**Finding the biaxial strain in the (0001) plane that gives AlInAsP (P3m1) the right volume per atom**

At what biaxial strain in the (0001) plane does AlInAsP (P3m1) arrive at a volume per atom of 24.387 Å³, give or take 0.060 Å³? The search below answers this with PET-MAD-S 1.6+D3(BJ) calculations in UPET. Because runs can only be performed at -0.75, 0, +0.75 and +1.5 %, the question comes down to choosing among these settings.

A first calculation at 0 % yields 23.942 Å³.

So far the result is too low. Physics offers a guide here: stretching a crystal usually gives it more volume. Following that hint, the next run uses +1.5 % and yields 24.501 Å³.

Since the results at 0 % and +1.5 % bracket the target, the search moves to +0.75 %, in between them, and obtains 24.220 Å³.

Settings +0.75 % and +1.5 % sit next to each other in the available range, and the target of 24.387 Å³ falls between their results. Neither is close enough to count, however. The best that can be offered is +1.5 %, which gives 24.501 Å³, together with a linear estimate of about +1.20 % for where the target would be reached.